The aim was to find the pressure at which the band gap of GaN (Pm-3n) reached 1.67 eV, within 0.01 eV. Calculations with PBEsol in the unnamed plane-wave code were used to answer this. Runs were possible only at the following settings: -2, -1, 0, 0.3, 0.7, 1.5, 3, 5, 7.5 and 10 GPa.

At 0 GPa, the first run gave 1.56 eV. As the value fell short of the target and one run could not show the direction, a second run was made at -2 GPa. It returned 1.51 eV. The last two runs, joined by a straight line, pointed to about 4.40 GPa. At 5 GPa, the closest available setting, the result was 1.67 eV. This was within the tolerance of the target, and the search ended after three runs.